### Finding the right share of S replaced by Se for a chosen density in ZrS2 (P2_1/c)

At which share of S replaced by Se does the density of ZrS2 (P2_1/c) reach 5.974 g/cm³, within 0.090 g/cm³? Calculations with GFN1-xTB in tblite 0.8.0 can answer this. Runs were possible at a fixed set of settings only. These were 0, 62.5, 75 and 100 %.

The first run is at 75 %. It gives 5.578 g/cm³. The result is below the target. We need a second point to learn the direction. At 100 %, we get 5.922 g/cm³. That is within the tolerance, and the search ends.